Selecting one of the crystals of space group P6_3/mmc by its maximum zone-centre phonon frequency without LO shift

The search covers 10 crystals of space group P6_3/mmc. Target: a maximum zone-centre phonon frequency without LO shift of 536.0 cm⁻¹, within 30.0 cm⁻¹. Each run is one LDA calculation in CP2K for one candidate. The table below gives the mean atomic mass of all candidates. These values are known beforehand.

```json
[
  {"candidate": "AlInS3", "mean atomic mass (u)": 47.60},
  {"candidate": "BN", "mean atomic mass (u)": 12.41},
  {"candidate": "GaTe", "mean atomic mass (u)": 98.66},
  {"candidate": "ScN", "mean atomic mass (u)": 29.48},
  {"candidate": "InS", "mean atomic mass (u)": 73.44},
  {"candidate": "ScAl3C3", "mean atomic mass (u)": 23.13},
  {"candidate": "InTe", "mean atomic mass (u)": 121.21},
  {"candidate": "InSe", "mean atomic mass (u)": 96.90},
  {"candidate": "GeC", "mean atomic mass (u)": 42.32},
  {"candidate": "MoS2", "mean atomic mass (u)": 53.36}
]
```

We use a trend from earlier results. In crystals of space group P6_3/mmc, the maximum zone-centre phonon frequency without LO shift is mostly lower when the mean atomic mass is higher.

We calculate InS first. It gives 299.3 cm⁻¹. Since the result is too low, we choose a crystal with a lower mean atomic mass. This is AlInS3, at 47.60 u. Its result is 457.4 cm⁻¹. A straight line through the last two results puts the target at a mean atomic mass of about 34.75 u. Of the remaining candidates, ScN comes nearest (29.48 u). It gives 519.2 cm⁻¹. This crystal meets the target of 536.0 cm⁻¹. The search ends after three runs.